Which share of Ga replaced by Al gives Ga2O3 (C2/m) the wanted effective electron mass

This entry searches for the share of Ga replaced by Al at which Ga2O3 (C2/m) has an effective electron mass of 0.37 mₑ, within 0.01 mₑ. All runs use GLLB-SC in GPAW 26.7.0. Before these calculations, all structures had been relaxed with PBEsol. Runs are available only at 0, 25, 50, 75 and 100 %.

At 0 %, the first run gives 0.29 mₑ. First run: extreme setting, value too low. Remaining settings lie on one side. Run at 25 % gives 0.33 mₑ.

A straight line through the last two runs reaches the target at about 50 %. The nearest setting available is 50 %. It gives 0.37 mₑ. This meets the target of 0.37 mₑ. No further runs.